# What biaxial strain in the (0001) plane gives CaCuP (P6_3/mmc) the volume per atom we are after

We set out to find which biaxial strain in the (0001) plane gives CaCuP (P6_3/mmc) a volume per atom of 18.55 Å³, within 0.04 Å³, by calculating with PET-MAD-S 1.6 in UPET 0.3.1. The choice is limited, as the calculations can be carried out only at -1.5, -0.75, 0, +0.75 and +1.5 %.

A first calculation at 0 % comes out at 18.29 Å³. At this point the value is too low. It is well established that stretching a crystal usually gives it more volume, so +1.5 % is the sensible next step. It gives 18.66 Å³. If the last two results are joined by a straight line, the target lies at about +1.05 %. The nearest setting available, +0.75 %, gives 18.47 Å³. The target of 18.55 Å³ falls in the gap between two neighbouring settings, +0.75 % and +1.5 %, and neither result is within the tolerance. The search therefore stops with +0.75 % as the closest, at 18.47 Å³. Drawing a straight line between the two results suggests the target would be met at about +1.07 %.